For ScGa2In3N6 (C2/m), the strain along [001] under uniaxial stress is sought at which the density equals 7.28 g/cm³ to within 0.01 g/cm³. The calculations use MACE-MPA-0 in MACE 0.3.16. Runs can be carried out at the following settings only: 0, +1, +2 and +3 %.

A first run is made at +2 %. It gives 7.21 g/cm³.
The value obtained is too low. Physically, stretching a crystal usually lowers its density. The search accordingly proceeds to 0 %, with a result of 7.28 g/cm³.
The result lies within the tolerance of the target value, so the search is complete after two runs.